The question was which of 17 crystals of space group R32 that contain oxygen had a density of 6.9 g/cm³, within 0.2 g/cm³. We calculated the density one candidate at a time, with MACE-MPA-0 in MACE.

The table below lists the known mean atomic mass of each candidate.

| candidate | mean atomic mass (u) |
|---|---|
| YTiAl2O6 | 28.7 |
| CaRu2SnO6 | 45.7 |
| ScInO3 | 41.6 |
| BaLaSn2O6 | 61.0 |
| Ta2CuAgO6 | 62.9 |
| LaLuSc2O6 | 50.0 |
| Hg2GePbO6 | 77.7 |
| NdAl2BO6 | 30.5 |
| SrAl2SnO6 | 35.6 |
| CaSc2ZrO6 | 31.7 |
| GeO2 | 34.9 |
| Lu2YAlO6 | 56.2 |
| LuGaO3 | 58.5 |
| LaGa2BO6 | 38.5 |
| SrLa2SnO6 | 58.0 |
| LaYAl2O6 | 37.8 |
| CeLu2YO6 | 67.5 |

Among crystals of space group R32 that contain oxygen, a higher mean atomic mass had mostly gone with a higher density in earlier results. We used this to choose.

A first calculation on LuGaO3 gave a density of 8.2 g/cm³.

The result was above the target. We chose LaLuSc2O6, whose mean atomic mass was lower at 50.0 u. It gave 6.4 g/cm³.

The linear estimate gave a mean atomic mass of about 52.4 u. Lu2YAlO6, at 56.2 u, was the nearest candidate left. Its result was 6.9 g/cm³.

This was the one. It met the target of 6.9 g/cm³, and the search ended after three runs.